### Picking one of the crystals that contain niobium by its mean nearest-neighbour distance

We want to find, among 12 crystals that contain niobium, one whose mean nearest-neighbour distance is 2.6089 Å to within 0.0300 Å. Each candidate is calculated in turn with rVV10 in VASP. The mean atomic mass is already known for every candidate and is listed below.

| candidate | structure | mean atomic mass (u) |
|---|---|---|
| NbV | CsCl type | 71.92 |
| NbPtSe4 | P2/m | 100.64 |
| NbFeS4 | P-6m2 | 46.17 |
| TaNbN | P3m1 | 95.95 |
| Ti2NbSi4Ge2 | C222 | 49.58 |
| NbS2 | Cmcm | 52.34 |
| Nb2O5 | C2/m | 37.97 |
| NbO2 | Cm | 41.63 |
| Ba2NbBiO6 | Pmm2 | 67.25 |
| ZrNbTe2S2 | P-6m2 | 83.91 |
| NbTe2 | R3m | 116.04 |
| NbSbSe4 | P-6m2 | 88.43 |

Among crystals that contain niobium, a higher mean atomic mass has mostly gone together with a larger mean nearest-neighbour distance in earlier results. We use this to choose the next candidate.

1. The search begins with Nb2O5, at 1.8781 Å.
2. Below target. A candidate with a higher mean atomic mass is taken: TaNbN, mean atomic mass = 95.95 u, giving 2.2018 Å.
3. Below target. The next choice is NbTe2, with a higher mean atomic mass of 116.04 u. Its result is 2.8427 Å.
4. Fitting a straight line through the two most recent results gives a mean atomic mass of about 108.71 u, and the nearest remaining candidate, NbPtSe4 at 100.64 u, yields 2.6045 Å.

This crystal therefore fulfils the search, which ends after four runs.